Computational screening of films that contain antimony by ionisation energy

Which of 11 films that contain antimony has an ionisation energy of 6.0 eV, within 0.1 eV? We calculate ionisation energy for one candidate at a time, at the HSE06 level with VASP. Prior to these calculations, the geometries were relaxed using PBEsol.

From earlier calculations, the band gap of every candidate is already known and is given in the following table.

```
candidate          crystal structure                     film  band gap (eV)
Ga3Sb2As(100)                  I-4m2                    8.4 Å          1.145
AlGaSbP(11-20)                  P3m1                    6.1 Å          1.032
GaSb(110)                          –   9 Å, Sb at the surface          1.183
Al2GaSbAs2(11-20)               P3m1                    8.3 Å          1.494
Ga3SbAs2(11-20)                 P3m1                    4.1 Å          1.986
SrCd2SbAs(11-20)                   –   9 Å, As at the surface          1.065
Na6BiSb(11-20)                 P-6m2                    5.4 Å          0.801
Ga2SbP(110)                        –    9 Å, P at the surface          1.076
Al2SbP(11-20)                    R3m                    4.1 Å          2.548
AlSb(110)                          –  13 Å, Sb at the surface          1.233
SrCd2SbP(11-20)                    –    9 Å, P at the surface          1.143
```

Guided by earlier results for films that contain antimony, in which a larger band gap mostly accompanies a higher ionisation energy, the search picks candidates accordingly.

First in line is GaSb(110), with an ionisation energy of 4.9 eV. Next is Ga3SbAs2(11-20), whose band gap of 1.986 eV is larger. Its result is 5.5 eV. A larger band gap is needed, and Al2SbP(11-20) (2.548 eV) is calculated next, returning 6.0 eV. Matching the target of 6.0 eV, this crystal is the one sought, found after three runs.